Finding a crystal with a given ionisation energy among films that contain nitrogen

The aim was to find, among 17 films that contain nitrogen, one whose ionisation energy is 6.658 eV to within 0.100 eV, calculating candidates one after another with SCAN in VASP 6.6.1. The geometries used here come from earlier relaxations with PBEsol.

For each candidate the band gap is already known from earlier calculations:

| candidate | crystal structure | film | band gap (eV) |
|---|---|---|---|
| MgGeN2(11-20) | P3m1 | 11.2 Å | 0.93 |
| Sc4AlN5(110) | C2/m | 8.8 Å | 1.00 |
| Si2GeN4(100) | P2_1/m | 13.5 Å | 1.42 |
| Sc3AlN4(010) | P2_1/m | 7.7 Å | 0.77 |
| LaY2N3(001) | – | 15 Å, La at the surface | 0.53 |
| Sc2AlGaN4(110) | P4/mmm | 8.7 Å | 0.77 |
| CdSiN2(11-20) | R3m | 9.4 Å | 0.57 |
| YN(001) | – | 15 Å, Y at the surface | 0.52 |
| Ge3N4(0001) | P6_3/m | 7.7 Å | 1.09 |
| GaInN2(010) | Cm | 6.7 Å | 1.12 |
| Ca2BrN(11-20) | R-3m | 7.3 Å | 1.55 |
| Sc3Al2N5(001) | Immm | 22.8 Å | 0.92 |
| AlGaIn2N4(11-20) | R3m | 8.3 Å | 0.87 |
| YIn2N3(010) | Immm | 9.6 Å | 0.74 |
| GaAlN2(11-20) | P3m1 | 9.4 Å | 2.70 |
| NbNO(100) | I4_1md | 7.8 Å | 1.80 |
| BN(10-10) | – | 9 Å, B at the surface | 4.23 |

In earlier results for films that contain nitrogen, the ionisation energy was mostly higher where the band gap was larger. The search uses this as a guide. The first candidate is LaY2N3(001), whose ionisation energy comes out as 2.012 eV. This is too low, so we turned to a crystal with a larger band gap: GaAlN2(11-20), whose band gap is 2.70 eV, gives 6.062 eV. As this falls short of the target, we moved to BN(10-10), a crystal with a larger band gap (4.23 eV), which gives 6.597 eV. This lies within the tolerance around the target of 6.658 eV, so this crystal is the one sought, found after three runs.